## Log: screening crystals that contain molybdenum by volume per atom

Goal: among 11 crystals that contain molybdenum, one with a volume per atom of 15.586 Å³, within 0.300 Å³. I run PBE in VASP 6.6.1 on the candidates one after the other. The table below gives the mean atomic mass of each candidate, which I already had.

```
candidate            mean atomic mass (u)
W2MoGe6 (C222)                        100
CrMoO6 (P4/mmm)                        30
W2MoTeO12 (P1)                         49
MoSb2 (Pnnm)                          113
Pd2RuMo3Si3 (P3m1)                     76
TaWMo2Si4Ge4 (Imm2)                    80
TiTaAlMo (F-43m)                       88
MoSiAs (P4/nmm)                        66
MnCo21MoB6 (F-43m)                     50
Re2WMoO12 (P4mm)                       53
RbIn2MoF6 (Fm-3m)                      53
```

From what I have seen before for crystals that contain molybdenum, the mean atomic mass and the volume per atom tend to rise together. I pick candidates on that basis. Candidate 1 is Pd2RuMo3Si3. Result: 16.770 Å³. Too high. I moved to Re2WMoO12, whose mean atomic mass is lower (53 u), and got 13.833 Å³. Linear estimate: mean atomic mass about 67 u. Nearest remaining: MoSiAs, 66 u. Result: 15.577 Å³. This is within tolerance, so the search ends here after three runs.